To identify which of 12 crystals that contain magnesium has a band gap of 2.30 eV within 0.10 eV, we compute the band gap of individual candidates sequentially with PBEsol in Quantum ESPRESSO. For each candidate, the volume per atom has been determined in earlier calculations. These values are collected below.

| candidate | structure | volume per atom (Å³) |
|---|---|---|
| MgSe2 | Pa-3 | 22.1 |
| MgCoPb2O4 | P4/mmm | 14.2 |
| MgCd3Se4 | Cmmm | 21.9 |
| SrMgHfTiO6 | Pmm2 | 13.0 |
| MgZnCd2Te4 | P222_1 | 32.4 |
| KMgSb | P4/nmm | 30.9 |
| MgS2 | Pa-3 | 18.6 |
| NaMgP | P4/nmm | 21.1 |
| Mg3ZnO4 | I4/mmm | 9.4 |
| Na2MgPb | P6_3/mmc | 28.3 |
| MgBeHgS3 | P3m1 | 20.4 |
| MgTiO3 | R3m | 11.6 |

Earlier results for crystals that contain magnesium show that those with a larger volume per atom mostly have a smaller band gap. This tendency guides the choice of candidates.

1. Calculation of the band gap of MgSe2, the first candidate, gives 1.61 eV.
2. The result being too low, the search proceeds to MgS2, whose volume per atom of 18.6 Å³ is smaller. It returns 2.30 eV.

Its result meets the target of 2.30 eV, so this is the crystal that was looked for.